# Finding the strain along [1-100] under uniaxial stress that gives Ga3InP4 (R3m) a target volume per atom

The goal is the strain along [1-100] under uniaxial stress that brings the volume per atom of Ga3InP4 (R3m) to 22.367 Å³, within 0.030 Å³. We calculate with PET-OMat-S in UPET. For this question, the data set offers runs at -2.4, -1.2, 0, +1.2 and +2.4 % and nowhere else.

We start at 0 % and obtain 22.229 Å³. Because the value is too low and stretching a crystal usually gives it more volume, the search chooses +2.4 % next. That run returns 22.519 Å³. A straight line through the last two runs reaches the target at about +1.1 %. The nearest available setting is +1.2 %, which gives 22.373 Å³. With this result inside the tolerance, the search is complete.

All runs mentioned above appear in the table below, from first to last.

```
strain (%)  volume per atom (Å³)
0                         22.229
2.4                       22.519
1.2                       22.373
```